Tuning the lattice parameter c of Co2PdRuSi8 (Pmmm) by pressure

This section searches for the pressure that brings the lattice parameter c of Co2PdRuSi8 (Pmmm) to 7.31 Å, within 0.01 Å. All runs use PBEsol in the unnamed code. Only the settings 0, 4, 8, 12 and 16 GPa are open to us for calculations.

The first run, at 8 GPa, gives 7.40 Å. So far the result is too high. We know that pressure usually shortens the lattice parameters. This points to 12 GPa, which yields 7.35 Å.

A straight line through the last two runs reaches the target at about 15.2 GPa. The nearest available setting is 16 GPa, which gives 7.31 Å. The search stops here, with three runs in total, because this value matches 7.31 Å closely enough.